# Screening crystals of three elements by mean nearest-neighbour distance

The aim is to find, among 14 crystals of three elements, a crystal whose mean nearest-neighbour distance comes to 2.48 Å within 0.02 Å. The mean nearest-neighbour distance of one candidate at a time is calculated with MACE-MPA-0+D3(BJ) in MACE 0.3.16.

Each candidate's mean atomic mass was already known, and these values are collected below.

```
candidate,structure,mean atomic mass (u)
Mg3ZnO4,R3m,25.3
YScO3,Pmn2_1,36.4
MgZnO2,P-3m1,30.4
GeC2O6,C2,21.4
Ga5InAs6,P3m1,76.1
Cd2PCl,P3m1,72.8
WMoSe4,P-3m1,99.3
BaLiF3,cubic perovskite,40.3
WSeS,Imm2,98.3
MgZn3O4,R3m,35.6
HfTiO4,P2_12_12,48.4
In6WO12,R-3,56.0
MgZnO2,R3m,30.4
In5Sb2As3,R3m,104.2
```

The choice of candidates followed a trend seen in earlier results for crystals of three elements, where a higher mean atomic mass mostly comes with a larger mean nearest-neighbour distance.

A first calculation, for MgZn3O4, returns 1.99 Å. To bring the value up, the search turns to Ga5InAs6, which has a higher mean atomic mass of 76.1 u. Its result is 2.48 Å. This crystal is the one that was looked for, and the search stopped here.